A screen of crystals of space group R3m for a chosen longitudinal speed of sound

The question was which of 11 crystals of space group R3m had a longitudinal speed of sound of 4.5 km/s, within 0.2 km/s. We calculated the longitudinal speed of sound one candidate at a time, with PET-MAD-S 1.6 in UPET 0.3.1.

The mean atomic mass did not need calculating. It was known for all candidates, as follows.

| candidate | mean atomic mass (u) |
|---|---|
| CoPdSeO | 65 |
| Zn4CdTeSe4 | 82 |
| VWPC | 69 |
| InCuAg2Au | 118 |
| AlB6P7 | 22 |
| NbMoSiC | 57 |
| Cd4HgTe5 | 129 |
| CdGeN2 | 53 |
| CsKPt4Se6 | 119 |
| HfVCN | 64 |
| HgSnN2 | 87 |

Among crystals of space group R3m, a higher mean atomic mass had mostly gone with a lower longitudinal speed of sound in earlier results. We used this to choose. First came NbMoSiC. Its longitudinal speed of sound was 6.9 km/s. The result was above the target. We chose Zn4CdTeSe4, whose mean atomic mass was higher at 82 u. It gave 4.0 km/s. Below the target. A crystal with a lower mean atomic mass was needed. We took VWPC (69 u), which gave 6.3 km/s. The search ended without a match. The results so far and the search rule put the wanted mean atomic mass between 69 u and 82 u. No untried candidate lay in that range. The closest result was that of Zn4CdTeSe4, at 4.0 km/s.